### The biaxial strain in the (0001) plane that gives Ga2TeSe (P3m1) a chosen minimum direct gap

The target is a minimum direct gap of 0.505 eV for Ga2TeSe (P3m1), within 0.030 eV. The setting to vary is biaxial strain in the (0001) plane. Each run uses r2SCAN+D3(BJ) in VASP. The settings at which a calculation may be performed are restricted to -1.6, -0.8, 0, +0.8 and +1.6 %.

The search begins at 0 %. There the value is 0.773 eV.

This is too high. One run does not show which way to go. So the second run is at +1.6 %. It gives 0.515 eV. The target is met within the tolerance. That ends the search after two runs.